Which of the 13 crystals that contain niobium has a mean nearest-neighbour distance of 2.56 Å, to within 0.01 Å? The mean nearest-neighbour distance is calculated for one candidate at a time with r2SCAN in VASP.

For all candidates, the mean atomic mass is available in advance:

| candidate | mean atomic mass (u) |
|---|---|
| YNbO4 (P2_1/c) | 41 |
| TaNb2CN2 (P-6m2) | 68 |
| TaNbAsP (Cm) | 95 |
| ZrTiNb4N6 (C2) | 50 |
| Ba3HfNb2O9 (P4/mmm) | 61 |
| Ta5NbC3N3 (Amm2) | 90 |
| NbRuN2 (P2/m) | 55 |
| Li5NbO5 (C2/m) | 19 |
| RbNb4O5F (P4/mmm) | 51 |
| NbBiO4 (P-4m2) | 61 |
| HfNb3O8 (Pmmm) | 49 |
| NbW2C3 (P6_3/mmc) | 83 |
| Ta2Nb2RuMoN6 (P-6) | 69 |

Among crystals that contain niobium, a higher mean atomic mass has mostly gone with a larger mean nearest-neighbour distance in earlier results. The search uses this to decide which candidate to try.

First, NbBiO4 is calculated, giving 2.14 Å. As the value falls short of the target, a crystal with a higher mean atomic mass is chosen next. This is TaNbAsP, at 95 u, and the result is 2.56 Å. As this falls within the tolerance, the search ends with this crystal after two runs.